Which of 12 crystals of space group P1 has a band gap of 2.801 eV, within 0.100 eV? We calculate the band gap for one candidate at a time with mBJ in VASP 6.6.1. Before these calculations, all structures were relaxed with r2SCAN. The mean atomic mass is already known for each candidate and is listed below.

\begin{tabular}{lr}
\hline
candidate & mean atomic mass (u) \\
\hline
ZnCu2SnSe3S & 72.5 \\
Mg3Si2Ge2SnN8 & 31.6 \\
MgZn3Cd4O8 & 49.9 \\
AlGa2In3Sb6 & 103.5 \\
ScAl4GaIn2O12 & 32.2 \\
ZnAg2GeTe2Se2 & 95.9 \\
Zn2Ag4Si2S7O & 53.7 \\
Sc2TaNbO8 & 41.0 \\
MgZnCdO3 & 41.7 \\
HfSnTeSe2S & 102.5 \\
ZnCd3Si2Ge2O12 & 39.8 \\
MgZnCd2Se4 & 78.8 \\
\hline
\end{tabular}

Among crystals of space group P1, earlier results indicate that the mean atomic mass and the band gap tend to move in opposite directions. This is used to guide the choice.

Starting with AlGa2In3Sb6, the calculation gives 0.667 eV. The last result is too low, which points to a crystal with a lower mean atomic mass. For Zn2Ag4Si2S7O, with 53.7 u, we get 2.853 eV. This is the crystal we were looking for, so the search stops here.